## Finding the biaxial strain in the (0001) plane that gives Al (hcp) a chosen mean nearest-neighbour distance

Suppose we need the mean nearest-neighbour distance of Al (hcp) to be 2.779 Å, to within 0.004 Å. At which biaxial strain in the (0001) plane does that happen? Calculations with MEAM in LAMMPS can tell us. For this question, the allowed settings are -2.4, -1.6, -0.8 and 0 %. A run at any other setting is not possible.

Our first try is at 0 %, and it gives 2.833 Å. So far the value is too high. Since stretching a crystal usually moves its atoms apart, the next setting should lie on the side this points to, so we try -1.6 %. It gives 2.787 Å.

We are moving the right way but have not arrived. A run further on, at -2.4 %, gives 2.765 Å. Neighbouring settings -2.4 % and -1.6 % bracket the target of 2.779 Å, yet neither comes within the tolerance, so no setting works here. Of the two, -1.6 % comes closest, giving 2.787 Å. Drawing a straight line between the two results, we would reach the target at about -1.89 %.